For Mg6AsP3 (R-3m), we look for the share of P replaced by Sb that gives a mean nearest-neighbour distance of 2.6638 Å within 0.0070 Å, using PET-OMat-S calculations in UPET. We restrict the calculations to the settings 0, 33.3, 66.7 and 100 %, since the setup admits no others.

The first run, at 33.3 %, gives 2.6232 Å. Too low. A single run gives no direction, so we add a run at 0 %, which yields 2.6086 Å. The value moves away from the target, so we reverse direction and run at 100 %. We obtain 2.7489 Å. Since the results at 33.3 % and 100 % bracket the target, we choose 66.7 %, which lies in between, and obtain 2.6663 Å. The value falls within the tolerance. We stop the search. We interpolate between the runs and find 2.6638 Å at about 64.8 %.